### Screening crystals of space group C2 for a given Debye temperature

Which of 11 crystals of space group C2 has a Debye temperature of 367.50 K, within 20.00 K? The Debye temperature is calculated for one candidate at a time, with MACE-MPA-0 in MACE. For each candidate, the volume per atom was calculated earlier. These values appear below.

| candidate | volume per atom (Å³) |
|---|---|
| YScSi2O7 | 12.534 |
| TaNb7C4N4 | 11.305 |
| LaY2ScSi4O14 | 13.366 |
| Na3LiAl4O8 | 12.573 |
| K6TaNbSe16 | 31.594 |
| Mg2Ge2Sb3P | 29.034 |
| ZrHf5O2 | 17.312 |
| Al8Cu3Ir | 15.162 |
| Mg2ZnCdW4O16 | 12.002 |
| SrCaAg4O4 | 18.441 |
| Al2Ga2In2SbAs5 | 26.502 |

Earlier results for crystals of space group C2 suggest a rule. A larger volume per atom mostly comes with a lower Debye temperature. Candidates were chosen with this in mind.

The first candidate is YScSi2O7. Its Debye temperature is 598.91 K.

This is too high. A crystal with a larger volume per atom is next. This is SrCaAg4O4, with a volume per atom of 18.441 Å³. It gives 151.75 K.

By a linear estimate, the target lies at a volume per atom of about 15.591 Å³. The nearest candidate left is Al8Cu3Ir (15.162 Å³). It gives 381.42 K.

With 381.42 K, Al8Cu3Ir meets the target. The search ends here.